r2SCAN calculations in the unnamed code, done one candidate at a time, are used to find which of 9 crystals that contain gallium has a minimum direct gap within 0.1 eV of 1.2 eV. The crystal structures used here had been relaxed beforehand with PBE.

The following table lists the candidates together with their known mean atomic mass.

| candidate | structure | mean atomic mass (u) |
|---|---|---|
| GaInO3 | C2/m | 47 |
| YScGa2N4 | Cm | 41 |
| Ba2TaGaO6 | P4/mmm | 62 |
| Al2GaN3 | Cm | 28 |
| YGa5N6 | P3m1 | 43 |
| LiGaAsCl | I2_12_12_1 | 47 |
| Al3GaInAs5 | R3m | 64 |
| Ga3InN4 | Cm | 48 |
| Al2Ga2SbAs3 | R3m | 67 |

We can use a trend from earlier results for crystals that contain gallium: those with a higher mean atomic mass mostly show a smaller minimum direct gap.

1. First, YGa5N6 is calculated, with a result of 1.9 eV.
2. Since the result is above the target, the next candidate should have a higher mean atomic mass. We choose Ga3InN4 (48 u), which gives 1.2 eV.

The result is within the tolerance, so this is the crystal we were looking for.